### Screening crystals that contain vanadium for a target density of states near the Fermi level

Sought is the one among 10 crystals that contain vanadium whose density of states near the Fermi level equals 0.588 states/eV per atom within 0.040 states/eV per atom. Each candidate is calculated in turn with PBEsol using VASP 6.6.1.

Listed below is the mean nearest-neighbour distance for each candidate, as found in earlier calculations.

```
candidate  structure  mean nearest-neighbour distance (Å)
VTe2       CdI2 type                                 2.67
V2CN            R-3m                                 2.03
TiV4Mo         F-43m                                 2.60
VCrMo2N4       P-6m2                                 2.06
V2MnSi       Heusler                                 2.50
VNF             Cmmm                                 1.92
TaVNi6          Pmm2                                 2.45
LuVPb2O6      P4/mmm                                 2.12
V2Sn          I4/mmm                                 2.62
KVSe2            R3m                                 2.72
```

For crystals that contain vanadium, earlier results point to a trend: a larger mean nearest-neighbour distance mostly comes with a higher density of states near the Fermi level. The choice of candidates follows it.

Starting with V2Sn, the calculation gives 0.674 states/eV per atom. With the value above the target, TiV4Mo is tried next for its smaller mean nearest-neighbour distance of 2.60 Å. The result is 1.355 states/eV per atom. For TiV4Mo, the value moved the wrong way despite the mean nearest-neighbour distance, which shows that the mean nearest-neighbour distance does not decide everything. The search continues from here. The next candidate, V2CN, has a smaller mean nearest-neighbour distance (2.03 Å), as the last result was too high. It gives 0.563 states/eV per atom. The target of 0.588 states/eV per atom is met within the tolerance by this crystal, and no further candidates are needed.